## A target longitudinal speed of sound and where to find it among crystals of space group Pm-3m that contain sulfur

We want a crystal with a longitudinal speed of sound of 5.63 km/s, give or take 0.06 km/s, from a set of 10 crystals of space group Pm-3m that contain sulfur. Each candidate gets its own PET-OMat-S calculation in UPET. For reference, the table below gives the volume per atom of the candidates, taken from earlier calculations.

\begin{tabular}{lr}
\hline
candidate & volume per atom (Å³) \\
\hline
ZnSn3S4 & 23.2 \\
Li8SeS3 & 16.0 \\
K8SeS3 & 35.7 \\
Li8Te3S & 21.0 \\
Ge4SeS3 & 20.9 \\
La3LuS4 & 24.1 \\
ScMn3S4 & 17.1 \\
Na8SeS3 & 24.4 \\
Al4TeS3 & 19.8 \\
Li8TeS3 & 17.3 \\
\hline
\end{tabular}

In earlier results for crystals of space group Pm-3m that contain sulfur, the longitudinal speed of sound was mostly lower where the volume per atom was larger. This helps decide which candidate to try.

1. The search opens with Ge4SeS3, whose longitudinal speed of sound is 4.65 km/s.
2. The result is too low. We move to Li8SeS3, whose volume per atom is smaller at 16.0 Å³, and get 6.25 km/s.
3. The linear estimate is a volume per atom of about 17.9 Å³. Li8TeS3, whose volume per atom is 17.3 Å³, comes nearest and gives 5.51 km/s.
4. By a linear estimate, the target needs a volume per atom of about 17.1 Å³. Among the remaining crystals, ScMn3S4 is closest at 17.1 Å³. Its result is 5.63 km/s.

This is the crystal we were looking for, so the search stops here.